Target: a bulk modulus of 122.39 GPa, within 5.00 GPa, among 14 crystals of two elements. Each candidate is calculated in turn with PET-MAD-S 1.6 in UPET 0.3.1. Earlier calculations give the volume per atom for every candidate, as listed below.

\begin{tabular}{lrr}
\hline
candidate & structure & volume per atom (Å³) \\
\hline
Zr2Ta & P3m1 & 21.1 \\
Na3Sb & I4/mmm & 25.7 \\
ScRu & CsCl type & 16.3 \\
SiSn & CsCl type & 20.8 \\
NbGe & rock salt & 18.0 \\
Zr2Ti3 & Cm & 20.0 \\
TiMo3 & Cmmm & 15.8 \\
NbW3 & Fm-3m & 16.4 \\
Nb2F & Fmmm & 15.9 \\
SrHg2 & P6/mmm & 28.7 \\
Si3Ge & C2/m & 20.8 \\
KB6 & Pm-3m & 10.7 \\
Mg3Al4 & C2/m & 18.4 \\
SiGe & P6\_3mc & 21.4 \\
\hline
\end{tabular}

As earlier results for crystals of two elements show, a larger volume per atom usually means a lower bulk modulus. Candidates are chosen with this in mind. SiSn was calculated first and gives 60.45 GPa. Since the result falls short, TiMo3 is chosen for its smaller volume per atom of 15.8 Å³. Result: 168.04 GPa. A straight line through the last two results puts the target at a volume per atom of about 17.9 Å³. Of the remaining candidates, NbGe comes nearest (18.0 Å³), and it gives 123.62 GPa. Since this crystal fits, the search stops after three runs.